The question addressed here is the pressure needed for the change in volume per atom of Zr2Hf3Ti2Si5 (C2) to reach -2.2 % within 0.3 %. It is answered by PET-MAD-S 1.6 calculations run in UPET 0.3.1. Calculations are available only at 1.5, 3, 4.5 and 6 GPa.

The first run, at 4.5 GPa, gives -3.9 %.

The result lies below the target. To find out which way to move, a second run is made at 6 GPa, giving -5.1 %.

A linear estimate from the last two runs places the target near 2.4 GPa. The closest setting that can be used is 3 GPa, and it yields -2.7 %.

The last step went in the right direction but not far enough, so the next run is made further on, at 1.5 GPa. It gives -1.4 %.

Between 1.5 GPa and 3 GPa no further setting is available, and neither of their results lies within the tolerance of the target value. The target, -2.2 %, would be reached at about 2.4 GPa on a straight line between them. The closest result is that of 3 GPa, -2.7 %.